This section finds the pressure at which Ni2Ge (P6_3/mmc) has a density of 9.276 g/cm³, within 0.010 g/cm³. The runs use r2SCAN in GPAW. Runs are available only at 0, 1.5, 3, 4.5 and 6 GPa.

The first run, at 0 GPa, gives 9.139 g/cm³.

So far the value is too low. It is known that pressure raises the density. The search therefore moves to 1.5 GPa, which gives 9.207 g/cm³.

A straight line through the last two points crosses the target at about 3.0 GPa. The run at 3 GPa, the nearest setting, gives 9.273 g/cm³.

This lies close enough to the target of 9.276 g/cm³. The search stops after three runs.